How the biaxial strain in the (001) plane was adjusted to set the density of GaAlP2 (P-4m2)

For GaAlP2 (P-4m2), we looked for the biaxial strain in the (001) plane at which the density was 2.98 g/cm³, give or take 0.01 g/cm³. We ran GFN1-xTB in tblite 0.8.0 at one setting after another. We restricted ourselves to -1, 0, +1 and +2 %, because no calculations could be carried out at any other setting.

The first run, at 0 %, gave 3.01 g/cm³. At this point the value was too high. We knew that stretching a crystal usually lowers its density, so we chose +2 % as the next setting, on the side that this pointed to. It gave 2.95 g/cm³.

From the last two points, a straight line gave about +1.0 % for the target. The nearest available setting was +1 %. It gave 2.98 g/cm³. That was close enough, and the search ended here.